Calculations with CHGNet 0.3.0 in the chgnet package were used to find the share of Cu replaced by Ge giving NiCu (CsCl type) a lattice parameter a of 2.8197 Å, within 0.0010 Å. The set of settings was fixed in advance at 0, 6.25, 12.5 and 25 %, so runs could be made at these values only.

The first run, at 6.25 %, gave 2.8269 Å.
Too high so far. One run alone could not show the direction, and a second was made at 25 %, with 2.8406 Å.
The last step had gone the wrong way, so the next run was made on the other side, at 0 %. It gave 2.8203 Å.
At 0 %, with 2.8203 Å, the target was met after three runs.